PbTe (rock salt): setting the pressure by isotropic strain

At what isotropic strain does the pressure of PbTe (rock salt) reach −2.6 GPa, within 0.1 GPa? Calculations with r2SCAN in the unnamed plane-wave code answer this. For this search, the available settings are +0.5, +1, +1.5, +2, +2.5 and +3 %. Values in between cannot be calculated.

We start at +3 %. The result is −3.1 GPa. We know that compressing the lattice raises the pressure. The current value is too low. This points to +2 % as the next setting. The result is −2.2 GPa. A straight line through the last two runs reaches the target near +2.44 %. The closest available setting is +2.5 %. It gives −2.6 GPa. The result matches −2.6 GPa within the tolerance. We stop here.